Calculations at the PBEsol level in Quantum ESPRESSO 7.5 were used to locate the strain along [001] under uniaxial stress at which Zr2SiPbO8 (I-4m2) attains a band gap of 2.108 eV, to within 0.010 eV. Runs can be carried out only at 0, +0.8, +1.6 and +2.4 %, with no intermediate settings.

Starting at 0 %, we obtain 2.175 eV. With the first run placed at one end of the range of settings and its result too high, all remaining candidates lie on a single side. Among them, +1.6 % comes next, and it gives 2.035 eV. A straight line through the last two runs reaches the target at about +0.77 %. The nearest available setting is +0.8 %, which gives 2.104 eV. This agrees with the target of 2.108 eV within the tolerance, and the search therefore ends here.